## Screening crystals that contain germanium for a target elastic constant C11

One candidate at a time, the elastic constant C11 is calculated with AM05 in VASP 6.6.1 until one of 12 crystals that contain germanium gives 162.32 GPa within 10.00 GPa.

Candidates and their volume per atom from prior calculations:

| candidate | structure | volume per atom (Å³) |
|---|---|---|
| GeSn | zinc blende | 28.9 |
| SiGe | R-3m | 21.5 |
| LiPd2Ge | Heusler | 13.4 |
| HfPdGe | half-Heusler | 18.5 |
| ZrPdGe | half-Heusler | 18.8 |
| InGe | zinc blende | 29.0 |
| CsGeI3 | cubic perovskite | 41.8 |
| SiGe | zinc blende | 21.5 |
| RuGe | CsCl type | 13.5 |
| HfGeO4 | I-4m2 | 12.4 |
| Mg2Ge | antifluorite | 21.6 |
| TiPdGe | half-Heusler | 16.9 |

Among crystals that contain germanium, those with a larger volume per atom have mostly had a lower elastic constant C11 in earlier results. The choice follows this trend.

Starting with ZrPdGe, the elastic constant C11 comes out as 199.84 GPa.

The result is too high. The next candidate is SiGe (R-3m), with a larger volume per atom of 21.5 Å³. It gives 162.41 GPa.

That matches the target within tolerance. The search ends with this crystal.